Runs with PBEsol in GPAW 26.7.0 are used to find the pressure that brings the lattice parameter c of SrZrAl2O6 (R32) to 12.55 Å, within 0.02 Å. The choice is limited to 0, 4, 8 and 16 GPa, since runs are possible only there.

A first run at 4 GPa yields 12.66 Å. The value so far is too high. Since pressure usually shortens the lattice parameters, the next setting is 8 GPa, which gives 12.56 Å. The search therefore ends, since the result is within the tolerance.